# A search among crystals that contain hydrogen for a crystal with a given mean nearest-neighbour distance

The mean nearest-neighbour distance of 11 crystals that contain hydrogen is to be calculated with rSCAN in GPAW, one candidate at a time, until one meets 1.883 Å within 0.070 Å.

For each candidate, the mean atomic mass is already available, as shown in the following table.

```
candidate  structure  mean atomic mass (u)
CuH4Cl2O2       C2/m                    19
Li4BiH4         I4/m                    27
LaH2        fluorite                    47
SrH2        fluorite                    30
TiSnH6         Fm-3m                    22
TiH2        fluorite                    17
RbH        rock salt                    43
KH         rock salt                    20
CoH4Cl2O2       C2/m                    18
CsH        rock salt                    67
Li4RhH4         I4/m                    15
```

The choice of candidates was guided by earlier results for crystals that contain hydrogen, in which a higher mean atomic mass mostly came with a larger mean nearest-neighbour distance.

The search starts with CoH4Cl2O2, for which the mean nearest-neighbour distance is 1.363 Å.

The result is below the target, so Li4BiH4, with a higher mean atomic mass of 27 u, is calculated next and gives 1.970 Å.

This is too high, so a crystal with a lower mean atomic mass comes next: TiSnH6, whose mean atomic mass is 22 u. It gives 1.835 Å.

This is the crystal that was sought, and the search ends here.